Calculations with PBEsol in VASP 6.6.1 are used to find out at which biaxial strain in the (010) plane the in-plane stress of TiNbV2O8 (Pm) equals 3.9 GPa, within 0.4 GPa. Only the following settings are available for runs: -2, -1, +1 and +2 %.

At +1 %, the starting point, the result is 2.1 GPa.
Because more stretching needs more tensile stress, a result that is too low points toward +2 %. Running at +2 %, we obtain 4.1 GPa.
Since this is within the tolerance, the search is finished after two runs.